PET-OMAD-S+D3(BJ) calculations in UPET are used to find at which biaxial strain in the (001) plane the mean nearest-neighbour distance of Ga5SbAs2P2 (Cm) equals 2.394 Å, within 0.001 Å. The accessible settings are limited to -1, 0, +1 and +2 %, and no intermediate values can be run.

A first run at 0 % yields 2.377 Å.

So far the result is too low, and stretching a crystal usually moves its atoms apart. This points to +1 % as the next setting, which yields 2.386 Å.

From a linear estimate through the last two runs, the target lies near +1.9 %. The run at +2 %, the closest available, gives 2.394 Å.

Here the result falls within the tolerance, which concludes the search.